**Finding the strain along [010] under uniaxial stress that gives TiClO (Pmmn) a chosen mean nearest-neighbour distance**

The aim is to find the strain along [010] under uniaxial stress at which the mean nearest-neighbour distance of TiClO (Pmmn) reaches 2.1168 Å, within 0.0020 Å. Calculations with rev-vdW-DF2 in VASP answer this. The available runs cover the settings -2.25, -1.5, -0.75 and 0 %. No other setting can be run.

Starting at -0.75 %, the calculation returns 2.1272 Å. The value obtained so far was too high. It is known that stretching a crystal usually moves its atoms apart. The next run therefore used -1.5 %, on the side this points to. It gave 2.1169 Å. The result meets the target of 2.1168 Å within the tolerance. No further run is needed, and the search ends after two runs.